Mean nearest-neighbour distance of GaInAs2 (P-4m2) as a function of pressure

To locate the pressure that brings the mean nearest-neighbour distance of GaInAs2 (P-4m2) to 2.428 Å (tolerance 0.003 Å), we carried out a series of LDA calculations with CP2K. Calculations are available only at the following settings: 0, 1.5, 3, 4.5 and 6 GPa.

The search started at 0 GPa with a result of 2.496 Å. It is known that pressure usually brings the atoms closer together. As the value so far was too high, the search moved to 1.5 GPa, where the result was 2.477 Å. A straight line through the last two runs reaches the target at about 5.4 GPa. The nearest available setting, 6 GPa, gives 2.430 Å. The tolerance is thus satisfied, and the search terminates after three runs.